### A survey of crystals of space group P4/mmm for a chosen density

Which of 8 crystals of space group P4/mmm has a density of 8.6 g/cm³, within 0.5 g/cm³? The density is determined for one candidate at a time with UPET 0.3.1 using PET-OMat-S. For all candidates the mean atomic mass is available in advance, as the following table shows.

```
candidate    mean atomic mass (u)
Sr2VAlO6                       35
GaPt6Pb                       181
K4Cd2CS2                       51
Fe2Ni2Ir5Si                   122
K2FeAgH6                       25
In2AgSn                       114
Ca2ScSbO6                      34
Mn6ZnAgC2                      53
```

For crystals of space group P4/mmm, earlier results show that the mean atomic mass and the density mostly rise together, with a higher mean atomic mass usually coinciding with a higher density, and the search made use of this. Mn6ZnAgC2 is taken as the first candidate and yields 7.5 g/cm³. The value lies below the target, which points to a candidate whose mean atomic mass is higher. For In2AgSn, with 114 u, the result is 7.6 g/cm³. As the result falls short of the target, the search turns to a crystal with a higher mean atomic mass, namely Fe2Ni2Ir5Si (122 u), and obtains 15.5 g/cm³. In this case the search was unsuccessful. Its guiding rule and the data gathered indicate that the wanted crystal would have a mean atomic mass between 114 u and 122 u. Because no untested candidate lies within that interval, the search stopped at this point, with In2AgSn's value of 7.6 g/cm³ as the nearest result.